Using PBEsol in VASP 6.6.1, we vary the biaxial strain in the (0001) plane for Sc2Al3In2N7 (R3m) until its strain normal to the plane comes to 1.263 %, within 0.100 %. We can run the calculations at -3, -1.5, +1.5 and +3 %, and at no other settings.

Starting at +1.5 %, we get -0.595 %.

The current result is too low. We know that a crystal that is stretched in a plane usually gets thinner across it, so we move to -3 %, and the value there is 1.218 %.

The result lies within the tolerance, and the search is done after two runs.